Finding the biaxial strain in the (001) plane at which TiWO4 (Pmn2_1) reaches a target strain normal to the plane

Target: a strain normal to the plane of -2.420 % (tolerance 0.300 %) for TiWO4 (Pmn2_1), to be reached by adjusting the biaxial strain in the (001) plane. Method PET-OMAD-S, code UPET. No settings other than -2, -1, +1 and +2 % can be run.

The first run, at -2 %, gives 2.563 %.
A crystal that is stretched in a plane usually gets thinner across it. With the value too high, -1 % is the next setting, and it yields 1.376 %.
The last two results, joined by a straight line, reach the target at about +2.2 %. At +2 %, the nearest available setting, the result is -2.560 %.
This is within the tolerance, and the search ends after three runs.